### Adjusting pressure to reach a chosen density for Al2Sb4As3P3 (P3m1)

The question is at what pressure the density of Al2Sb4As3P3 (P3m1) reaches 4.726 g/cm³, to within 0.020 g/cm³. It is answered by calculations with PBE+D3(BJ) in VASP 6.6.1. Worth bearing in mind that runs are limited to 0, 1, 2, 3 and 4 GPa.

At 2 GPa the calculation returns 4.626 g/cm³.
Because pressure raises the density, and the current value is too low, 4 GPa is the setting to try next. It gives 4.806 g/cm³.
The last two runs, joined by a straight line, point to roughly 3.1 GPa. Running at 3 GPa, the nearest available, gives 4.718 g/cm³.
Inside the tolerance, so no further runs are needed. Three runs in all.

Summary of the runs, in chronological order:

| pressure (GPa) | density (g/cm³) |
|---|---|
| 2 | 4.626 |
| 4 | 4.806 |
| 3 | 4.718 |